We are looking among 11 crystals that contain lutetium for one with a longitudinal speed of sound of 3.607 km/s, give or take 0.100 km/s. Each candidate is calculated separately with PBEsol in the unnamed code.

For all candidates the mean atomic mass is known in advance:

```
candidate   structure  mean atomic mass (u)
Lu4Zn2CuIr       R-3m                135.80
Lu2O3           P-4m2                 79.59
LuCo4P2      P4_2/mnm                 67.52
LuGaO3         P6_3cm                 58.54
Lu2C             R-3m                120.65
Lu3YO6             Pm                 70.98
LuAlIn2O6          R3                 52.76
LuScV2O8        I-4m2                 37.48
LuMnRh2       Heusler                108.93
Cs3LaLu2S6       C2/m                 90.00
Lu2VAsO8        I-4m2                 50.32
```

The choice follows a trend seen for crystals that contain lutetium. Earlier results show that a higher mean atomic mass mostly comes with a lower longitudinal speed of sound.

For Lu2O3, the first candidate, the longitudinal speed of sound is 4.551 km/s.

Since that is too high, we choose LuMnRh2, with a higher mean atomic mass of 108.93 u, and obtain 4.512 km/s.

Too high. We move to a higher mean atomic mass and take Lu4Zn2CuIr, with 135.80 u, which gives 3.643 km/s.

This is the crystal we were after, found after three runs.